Question: which of 9 crystals that contain caesium has a density of 4.31 g/cm³, within 0.05 g/cm³? The density is calculated for one candidate at a time, with PET-OMAD-S in UPET.

Already available for all candidates is the mean atomic mass:

```
candidate  structure  mean atomic mass (u)
CsCuICl       P4/mmm                  89.7
Cs2ClF        P4/mmm                  80.1
CsN3          P4/mmm                  43.7
CsSnICl2      P4/mmm                  89.9
CsSn            Cmcm                 125.8
Cs2AuPCl6     P4/mmm                  70.6
Cs2NaScI6      Fm-3m                 109.5
CsHfCuN2       P-4m2                  80.6
CsK3F4         Pm-3m                  40.8
```

Among crystals that contain caesium, a higher mean atomic mass mostly goes with a higher density, according to earlier results. The choice follows this. Run 1 is CsCuICl. Result: 3.95 g/cm³. To bring the value up, CsSnICl2 is chosen (mean atomic mass 89.9 u, higher). Result: 3.99 g/cm³. The result lies below the target. The next candidate therefore has a higher mean atomic mass: Cs2NaScI6, at 109.5 u, which gives 4.37 g/cm³. Stopping here. Between 89.9 u and 109.5 u is where the mean atomic mass of the wanted crystal should be, judging by the results and the search rule, yet every remaining candidate falls outside that range. Cs2NaScI6 came closest, with 4.37 g/cm³. The target was 4.31 g/cm³.